The question considered here is at which share of Mg replaced by Cd the maximum zone-centre vibration frequency of MgZnSe2 (P3m1) reaches 217.70 cm⁻¹, to within 5.00 cm⁻¹. It is answered by calculations with LDA in the unnamed plane-wave code. Calculations can be performed only at the following settings: 0, 33.3, 66.7 and 100 %.

The search begins at 66.7 %, where the value obtained is 304.52 cm⁻¹. The result lies above the target. To establish which way to move, a second run is made at 100 %, yielding 217.66 cm⁻¹. It agrees with the target of 217.70 cm⁻¹ within the tolerance, which concludes the search.